The task in this entry is to find, among 8 crystals of space group Pm-3m, one whose effective hole mass is 0.734 mₑ within 0.050 mₑ. Each candidate is calculated separately with r2SCAN in VASP. Before these calculations I relaxed the crystal structures with a different method, PBEsol.

I list the band gap of each candidate as found in earlier calculations.

| candidate | band gap (eV) |
|---|---|
| CaPb3Se4 | 0.578 |
| Cs4ClF3 | 5.667 |
| Ca4S3O | 2.651 |
| Ba3MgS4 | 1.339 |
| K3NaI4 | 4.319 |
| Na4IF3 | 5.328 |
| Ca3PbSe4 | 1.295 |
| KNa3I4 | 4.326 |

The choice is guided by a trend seen earlier for crystals of space group Pm-3m. Where the band gap is larger, the effective hole mass is mostly larger as well. A first calculation, for Cs4ClF3, gives an effective hole mass of 1.617 mₑ. To bring the value down I take Ca4S3O, whose band gap of 2.651 eV is smaller. It yields 0.792 mₑ. That is too high, so I turn to a crystal with a smaller band gap: Ba3MgS4, whose band gap is 1.339 eV. It gives 0.553 mₑ. The search ends without a match. From the results so far and the rule that guided the search, the wanted crystal should have a band gap between 1.339 eV and 2.651 eV, but none of the untried candidates falls in that range. The closest result was that of Ca4S3O, at 0.792 mₑ.